**Candidates from crystals that contain iron with a required density of states near the Fermi level**

Which of 13 crystals that contain iron has a density of states near the Fermi level of 0.40 states/eV per atom, within 0.02 states/eV per atom? To find out, we calculate the density of states near the Fermi level of one candidate after another with PBE in Quantum ESPRESSO.

The mean atomic mass of each candidate is already known and is listed in the following table.

| candidate | mean atomic mass (u) |
|---|---|
| Fe3PdN (Pm-3m) | 57.59 |
| FeNiC2O6 (R-3) | 23.46 |
| FeCuP (P-62m) | 50.12 |
| MnFe3Co2 (Cmmm) | 56.72 |
| ZnFeO2 (P4/mmm) | 38.31 |
| MnFe3CoPd3 (Pmm2) | 75.08 |
| FeNi3 (R-3m) | 57.98 |
| BiFeO3 (cubic perovskite) | 62.56 |
| MgFeB4 (P6/mmm) | 20.57 |
| FeCo7 (Fmmm) | 58.55 |
| CaFeSO (Cmcm) | 36.00 |
| FePd3 (Pmmn) | 93.78 |
| FeCo (Cmmm) | 57.39 |

Since earlier results for crystals that contain iron show that a higher mean atomic mass mostly goes with a higher density of states near the Fermi level, the mean atomic mass serves as a guide in this search. For FeCo, the first crystal calculated, the result is 0.83 states/eV per atom. Since the value is too high, the next candidate is FeNiC2O6, with a lower mean atomic mass of 23.46 u. Its result is 0.46 states/eV per atom. This is too high, so a crystal with a lower mean atomic mass is next: MgFeB4, whose mean atomic mass is 20.57 u. It gives 0.39 states/eV per atom. Since this is within the tolerance of the target, no further crystals need to be examined.